Using VASP 6.6.1 and PBE+D3(BJ), we look for the pressure at which the calculated density of ReMoS4 (P-3m1) equals 6.65 g/cm³, allowing a deviation of 0.03 g/cm³. The calculations in this exercise can only be run at the following settings: 0, 2, 4 and 6 GPa.

The first calculation, at 6 GPa, yields 7.25 g/cm³. Since the value is too high and pressure raises the density, there is no need to test settings on the other side. The next run, at 2 GPa, produces 6.88 g/cm³. The linear estimate based on the last two runs is about -0.5 GPa. Since 0 GPa is the nearest setting we have, we run there and find 6.65 g/cm³. The result is within the accepted tolerance, so we can stop.